### Dependence of the minimum direct gap of Al3Ga4InN8 (Cm) on strain along [001] under uniaxial stress

The task is to locate the strain along [001] under uniaxial stress for which the minimum direct gap of Al3Ga4InN8 (Cm) equals 1.97 eV, with a tolerance of 0.01 eV. All runs use r2SCAN in VASP 6.6.1. The calculations start from structures previously relaxed with PBE. Runs can be carried out at 0, +1, +2 and +3 %, and at no other settings.

The first run, at 0 %, gives 2.16 eV. Because the opening run at the extreme end of the range already produced a value above the target, the search could move in one direction only. At +2 % the result was 2.04 eV. The last two runs, joined by a straight line, point to roughly +3.2 %. Since +3 % is the nearest setting available, it is calculated next and gives 1.97 eV. In total three runs were needed, as this result falls within the tolerance.